For 9 crystals that contain copper, the question is which one has a c-axis phonon-limited resistivity at 300 K of 14.37 μΩ cm within 0.70 μΩ cm. Runs use PBEsol with the unnamed code, one crystal at a time.

The following values of Fermi velocity come from earlier calculations on the candidates.

| candidate | structure | mean Fermi velocity (×10⁵ m/s) |
|---|---|---|
| AlCu2Ag | P4mm | 11.0 |
| NiCuRu | P3m1 | 3.1 |
| CuPdSnSb | P3m1 | 9.1 |
| Cu2Ir | CdI2 type | 4.2 |
| CuPd3 | I4/mmm | 2.4 |
| ZrCu | P4/nmm | 5.0 |
| CuW | P4/mmm | 5.0 |
| AlCu3 | P-6m2 | 8.5 |
| Ti2GaCu | I4/mmm | 3.2 |

In earlier results for crystals that contain copper, those whose Fermi velocity is higher mostly have a lower c-axis phonon-limited resistivity at 300 K. The selection follows this rule, restricted to crystals that contain copper.

First candidate: AlCu2Ag, giving 6.12 μΩ cm.

Below target, so a lower Fermi velocity is needed. CuPdSnSb, at 9.1 ×10⁵ m/s, gives 14.13 μΩ cm.

This crystal is the one sought, and the search ends after two runs.